Find the biaxial strain in the (110) plane that brings the mean nearest-neighbour distance of PbSe (rock salt) to 2.978 Å within 0.001 Å. Calculations use LDA in CP2K. We may carry out runs at -0.8, 0, +0.8 and +1.6 % and at no intermediate or additional settings.

A first calculation at 0 % yields 3.002 Å. At present the value is too high. It is known that stretching a crystal usually moves its atoms apart, so the search moves to -0.8 %. This gives 2.978 Å. That is close enough to the target, so we stop here.